The question is at which strain along [111] under uniaxial stress the volume per atom of Ge (diamond) reaches 23.01 Å³, within 0.03 Å³, and r2SCAN+rVV10 calculations in VASP 6.6.1 are used to find it. Keep in mind that the available settings are limited to -1.6, -0.8, 0, +0.8 and +1.6 %.

Starting at 0 %, the calculation yields 22.76 Å³. At this point the result is too low. We know that stretching a crystal usually gives it more volume, so the search moves to +0.8 %, and that run gives 22.89 Å³. A linear estimate from the last two results points to roughly +1.54 %. Running at +1.6 %, the nearest setting to that, gives 23.02 Å³. That falls within the tolerance, so no further runs are needed.